# Finding a wanted density among crystals that contain palladium

Among 17 crystals that contain palladium, I wanted to find one with a density of 10.0 g/cm³, allowing 0.3 g/cm³. Rather than calculating all of them, I computed the density with LDA in SIESTA for one candidate after another. To guide the search, I use the mean atomic mass, which is known for all candidates and given below.

| candidate | structure | mean atomic mass (u) |
|---|---|---|
| PdReTe4 | P-3m1 | 134 |
| NiPdSiGe | P2_1 | 66 |
| InPd | CsCl type | 111 |
| Li2InPd | F-43m | 59 |
| NiPdPt2Si4 | Pm | 83 |
| PdSi | Pnma | 67 |
| Pd4SeO3 | I-42m | 69 |
| Zn3Pd | P-6m2 | 76 |
| Ta3Pd | Pm-3n | 162 |
| Li2PdH4 | I4/mmm | 18 |
| PdPt2IrSi4 | Pm | 100 |
| Ti2AlPd3Cl2 | I-4m2 | 64 |
| SrPd2Si2 | I4/mmm | 71 |
| PdPtSi2 | P2_1/m | 89 |
| PdWTe4 | P-3m1 | 133 |
| Co2PdRuSi8 | P4/mmm | 46 |
| PdAs2S6 | C2/m | 50 |

In earlier results for crystals that contain palladium, the mean atomic mass and the density have mostly risen together, a higher mean atomic mass going with a higher density. I follow this trend in picking the next candidate. For Ta3Pd, the first candidate, I obtain 16.4 g/cm³. Since the value exceeds the target, the next candidate should have a lower mean atomic mass. I chose NiPdPt2Si4 (83 u) and obtained 10.0 g/cm³. This is the crystal I was looking for, so the search ends here, after two runs.